Among 11 crystals that contain antimony, one with a maximum atomic spin moment of 4.1 μB is sought. The tolerance is 0.2 μB. Candidates are calculated one after the other with PBE+U in VASP 6.6.1. For each candidate, the volume per atom is known from previous calculations. The table collects these values.

| candidate | structure | volume per atom (Å³) |
|---|---|---|
| EuAgSbS3 | P2_1/c | 25.4 |
| Li6Mn5SbO12 | C2/m | 10.9 |
| CoCu5SbO6 | Cc | 11.6 |
| Gd8BiSb5 | I-4 | 29.5 |
| Sr2FeSb2O6 | I4/mmm | 15.1 |
| Eu2FeSb2 | P6_3mc | 29.6 |
| V3Mn2Sb3O14 | R-3m | 11.6 |
| GdTiSb3 | Pbcm | 25.4 |
| Ba4Co2Sb2O9 | Fmmm | 17.5 |
| NbMn2SbO6 | Cmcm | 16.0 |
| Cr2Tl3SbO6 | C2/m | 16.3 |

The candidates are crystals that contain antimony. For such crystals that contain antimony, earlier results link a larger volume per atom with a larger maximum atomic spin moment in most cases. The choice relies on this link.

The opening candidate is GdTiSb3, with a result of 6.9 μB. That is too high. The next candidate has a smaller volume per atom. It is Sr2FeSb2O6, with a volume per atom of 15.1 Å³. It gives 4.2 μB. The target is met by Sr2FeSb2O6, with 4.2 μB. In all, two runs were made.